## Reaching a set ionisation energy in AlGaPN (P3m1) by varying the thickness of a film with (11-20) faces

Goal: find the thickness of a film with (11-20) faces at which AlGaPN (P3m1) has an ionisation energy of 5.7 eV (±0.1 eV). All runs used LDA in SIESTA 5.4.2. Runs are only available at 3.5, 5.2, 6.9 and 8.6 Å.

Starting at 8.6 Å: 5.0 eV.

5.2 Å comes next, because the first run sat at the limit of the settings and fell short, leaving only one side. It gives 5.5 eV.

Correct direction, too small a step. Next run at 3.5 Å: 5.7 eV.

That is close enough, so the search stops after three runs.

Full list of runs, in the order in which they were done:

```
thickness (Å),ionisation energy (eV)
8.6,5.0
5.2,5.5
3.5,5.7
```